# Bulk modulus of Nb (bcc) as a function of pressure

At which pressure does the bulk modulus of Nb (bcc) come to 168.0 GPa, within 1.0 GPa? Calculations with PET-OMAD-S in UPET give the answer. Results can be looked up for the settings 0, 1.5, 3 and 6 GPa, but not for any intermediate setting.

The search begins with a run at 0 GPa. The result is 147.4 GPa. The first run was made at an extreme setting, and the result was below the target. Only one side of the range is left to try. With 3 GPa the value is 157.5 GPa. A straight line through the two latest points meets the target at roughly 6.1 GPa, so the next run is at the nearest available setting, 6 GPa. It yields 168.4 GPa. At 6 GPa we get 168.4 GPa, which is close enough to 168.0 GPa. The search is finished after three runs.